Finding the biaxial strain in its plane that gives a target minimum direct gap for ZrHfSe2S2 (single layer)

Calculations with LDA (VWN) in FLEUR were used to find the biaxial strain in its plane at which the minimum direct gap of ZrHfSe2S2 (single layer) is 0.50 eV, within 0.02 eV. The structures had been relaxed with PBEsol beforehand. The setting can only take the values -2, -1, 0, +1 and +2 %.

Starting at 0 % gives 0.62 eV. Above the target, and one run cannot tell which way to move. At -2 %: 0.36 eV. The last two runs, joined by a straight line, reach the target at roughly -0.9 %. At -1 %, the nearest possible setting, the result is 0.49 eV. The target was 0.50 eV, and this result is within the tolerance, which ends the search.